**Searching crystals that contain palladium for a wanted mean nearest-neighbour distance**

The task is to find, among 10 crystals that contain palladium, one with a mean nearest-neighbour distance of 2.3469 Å within 0.0200 Å. Each candidate is calculated in turn with PBE in the unnamed plane-wave code. For all candidates, the mean atomic mass is given below:

<table>
<tr><th>candidate</th><th>structure</th><th>mean atomic mass (u)</th></tr>
<tr><td>PdPt</td><td>R-3m</td><td>150.75</td></tr>
<tr><td>CoPd</td><td>C2/m</td><td>82.68</td></tr>
<tr><td>CoNiPdRuSi8</td><td>R3m</td><td>45.82</td></tr>
<tr><td>NiPdRu2Si4</td><td>Pm</td><td>59.95</td></tr>
<tr><td>BaPd2As2</td><td>I4/mmm</td><td>100.00</td></tr>
<tr><td>Li2Pd3SeO8</td><td>R-3m</td><td>38.58</td></tr>
<tr><td>Pd2Ir2SiGe</td><td>P-6m2</td><td>116.33</td></tr>
<tr><td>Mg2Pd</td><td>antifluorite</td><td>51.68</td></tr>
<tr><td>Ni5Pd2IrSi8</td><td>Pm</td><td>57.70</td></tr>
<tr><td>Pd2SiGe</td><td>Pmc2_1</td><td>78.39</td></tr>
</table>

Since earlier results for crystals that contain palladium mostly pair a higher mean atomic mass with a larger mean nearest-neighbour distance, this trend directs the search.

The first candidate is CoPd, with a mean nearest-neighbour distance of 2.5393 Å. Above the target: a lower mean atomic mass is needed, and Ni5Pd2IrSi8, at 57.70 u, gives 2.3350 Å. That matches the target of 2.3469 Å, and the search stops after two runs.